Among 9 crystals of space group I4/mmm that contain chlorine, one with a band gap of 4.27 eV is sought. The tolerance is 0.20 eV. Candidates are calculated one after the other with G0W0@PBE in VASP. The geometries were not relaxed in these runs. They had been relaxed with PBEsol before.

For all candidates, the mean atomic mass is known in advance. The values follow.

```
candidate	mean atomic mass (u)
Rb2SnBr2Cl4	65.7
Cs2SnBr4Cl2	86.1
Na3Cl2F	26.5
Na3BrCl2	36.6
Rb2SnBr4Cl2	75.6
Li3BrCl2	28.6
Li3ICl2	36.4
Li3Cl2F	18.5
K4IBr2Cl	59.8
```

Earlier results cover crystals of space group I4/mmm that contain chlorine. In them, a smaller band gap usually accompanies a higher mean atomic mass. That trend guides which candidate comes next.

K4IBr2Cl is calculated first. Its band gap is 6.24 eV. The result is above the target. So a crystal with a higher mean atomic mass comes next: Cs2SnBr4Cl2, at 86.1 u. It yields 3.60 eV. The last two results define a straight line. It reaches the target at a mean atomic mass of roughly 79.4 u. Rb2SnBr4Cl2, at 75.6 u, is the nearest remaining crystal. It yields 3.51 eV. The value for Rb2SnBr4Cl2 lies further off than before. Other things besides the mean atomic mass matter. The search proceeds. Since the value lies below the target, Rb2SnBr2Cl4 is chosen next for its lower mean atomic mass of 65.7 u. It yields 4.21 eV. This crystal is the one sought. The search ends.